Task: find the pressure at which the mean nearest-neighbour distance of AlAs (zinc blende) reaches 2.4503 Å, within 0.0010 Å. We answer this with r2SCAN calculations in GPAW 26.7.0. Pick the setting from this list: 0, 0.5, 1, 1.5 and 2 GPa. Other values cannot be run.

First we calculate at 0 GPa. This gives 2.4609 Å. With 0.5 GPa we get 2.4556 Å. We chose this setting because the last value was too high and pressure usually brings the atoms closer together.

A linear estimate from the last two runs gives about 1.00 GPa. The nearest setting available is 1 GPa. There we get 2.4504 Å. We are close enough to 2.4503 Å now, so we stop. In total we made three runs.